The question is which biaxial strain in the (110) plane gives Na2Se (antifluorite) a minimum direct gap of 2.025 eV, with a tolerance of 0.004 eV. Runs with PBEsol in VASP 6.6.1 settle it. The setting must come from the list -2, -1, 0, +1 and +2 %, as these are the only values at which a run is possible.

We start the search at 0 %, which gives 2.007 eV.

The result lies below the target. Since a single run does not show the direction, we try -1 % next and obtain 2.022 eV. Here the result reaches the target of 2.025 eV within the tolerance, and the search ends.